**Searching crystals that contain zinc for a target elastic constant C11**

Which of 13 crystals that contain zinc has an elastic constant C11 of 141.2 GPa, within 8.0 GPa? We calculate the elastic constant C11 with PBEsol+D3 in SIESTA 5.4.2, one candidate at a time. The formation energy of each candidate is known from earlier calculations and appears below.

| candidate | formation energy (eV/atom) |
|---|---|
| ZnS (zinc blende) | -0.8052 |
| Zn4TeS3 (P3m1) | -0.7088 |
| ZnIn2SnO6 (R3) | -1.6975 |
| LiZnAs (half-Heusler) | -0.4763 |
| ZnO (zinc blende) | -1.5529 |
| Zn3Te2S (I-4m2) | -0.4028 |
| ZnSnSe2 (R3m) | -0.3443 |
| ZnSiN2 (R3m) | -0.8787 |
| MgZnSe2 (R3m) | -0.8830 |
| ZnGeBr6 (R3) | -0.8916 |
| ZnCd3SeS3 (R3m) | -0.7178 |
| Mg2Zn3O5 (R3m) | -2.0234 |
| Zn2TeSe (P3m1) | -0.3386 |

For crystals that contain zinc, earlier results link a higher formation energy to a lower elastic constant C11 in most cases. The search uses this to pick candidates.

For MgZnSe2, the first candidate, the calculation gives 87.8 GPa.

Since the value is too low, we choose ZnO, whose formation energy is lower at -1.5529 eV/atom. Its result is 136.7 GPa.

That is within the tolerance, so this crystal is the one sought. The search stops here.